This search looked for a crystal among 9 crystals of space group I4/mmm with a density of 3.742 g/cm³, within 0.300 g/cm³. The density was computed one candidate at a time, with r2SCAN in the unnamed plane-wave code.

The table below gives the mean atomic mass of every candidate, which was known before the search.

```
candidate	mean atomic mass (u)
Nb	93
Tl	204
Rb	85
ScH	23
CaHg2Ge2	117
AlAu2	140
Pb	207
Ti2Ag	68
Yb2F	122
```

Earlier results for crystals of space group I4/mmm showed that those with a higher mean atomic mass mostly had a higher density, and this was used to guide the choice of candidates. I started with Yb2F, which gave 8.959 g/cm³. The value was too high. The next candidate therefore had a lower mean atomic mass: Ti2Ag, with 68 u, which gave 6.592 g/cm³. Because the result was too high, the search turned to a lower mean atomic mass. ScH, with a mean atomic mass of 23 u, gave 3.227 g/cm³. In total, three runs were made. Judging from the results and the rule used for the search, the mean atomic mass of the wanted crystal was expected to lie between 23 u and 68 u. None of the remaining candidates had a mean atomic mass in this range, so the search ended there. The closest value had been 3.227 g/cm³, obtained for ScH.